# Tuning the in-plane stress of Ge3Sn2Se5 (C2/m) by biaxial strain in the (001) plane

This search looks for the biaxial strain in the (001) plane at which the in-plane stress of Ge3Sn2Se5 (C2/m) hits 2.230 GPa to within 0.200 GPa, using PBEsol as implemented in VASP. Only -2, -1, +1 and +2 % are available as settings for a run.

A first calculation at +1 % yields 1.145 GPa.

Our last value was too low, and since more stretching needs more tensile stress, we know where to look next. The run at +2 % gives 2.190 GPa. The result lies within the tolerance, and we stop the search at this point.